We determine the biaxial strain in the (10-10) plane at which MgCdSeS (P3m1) has a strain normal to the plane of 2.6 %. The tolerance is 0.3 %. Calculations use vdW-DF-cx as implemented in SIESTA. Calculations are available only at -2.4, -1.2, +1.2 and +2.4 %.

The first run, at +1.2 %, gives -1.3 %. The result to date is too low. The next step follows from the fact that a crystal that is stretched in a plane usually gets thinner across it. Setting -1.2 % gives 1.3 %. We draw a straight line through the last two results. It reaches the target at about -2.4 %. At -2.4 %, the nearest option, we obtain 2.7 %. The search is complete after three runs, as this result lies within the tolerance.